**Locating the thickness of a film with (110) faces that sets the mean nearest-neighbour distance of CoSi2 (fluorite)**

We searched for the thickness of a film with (110) faces at which the mean nearest-neighbour distance of CoSi2 (fluorite) equals 2.3069 Å to within 0.0005 Å. All runs used PET-OMat-S as implemented in UPET 0.3.1. Runs can be performed at 3.8, 7.5, 11.3 and 15 Å, and at no other setting.

At 7.5 Å, the first calculation gave 2.3053 Å. The value was too low, but one run cannot show the direction. We therefore ran a second calculation at 3.8 Å and obtained 2.2838 Å. The direction of the last step was wrong. A run on the other side, at 11.3 Å, gave 2.3066 Å. This meets the tolerance. In total, the search required three runs.

The runs described in this section are listed below in the order of execution.

```
thickness (Å),mean nearest-neighbour distance (Å)
7.5,2.3053
3.8,2.2838
11.3,2.3066
```